The question addressed is which of 12 crystals with the wurtzite structure reaches a minimum direct gap of 5.580 eV, within 0.100 eV. The minimum direct gap is obtained candidate by candidate from r2SCAN0 calculations in VASP. Structural relaxation was carried out beforehand with a different method, PBEsol.

The mean atomic mass of each candidate is already known and is listed below.

| candidate | mean atomic mass (u) |
|---|---|
| CdS | 72.2 |
| CuI | 95.2 |
| AlP | 29.0 |
| AlSb | 74.4 |
| MgS | 28.2 |
| CdSe | 95.7 |
| MgTe | 76.0 |
| CuCl | 49.5 |
| GaN | 41.9 |
| BN | 12.4 |
| ZnS | 48.7 |
| ZnTe | 96.5 |

Since earlier results for crystals with the wurtzite structure show a smaller minimum direct gap mostly where the mean atomic mass is higher, the candidates are chosen with this in view. For AlP, the first candidate, the minimum direct gap comes out as 4.214 eV. The value is below the target. A lower mean atomic mass is therefore sought, and BN (12.4 u) is calculated next, giving 11.139 eV. A straight line through the last two results puts the target at a mean atomic mass of about 25.7 u. Of the remaining candidates, MgS comes closest, at 28.2 u, and gives 5.641 eV. This result matches the target within the tolerance, so the crystal is the one being looked for. The search required three runs.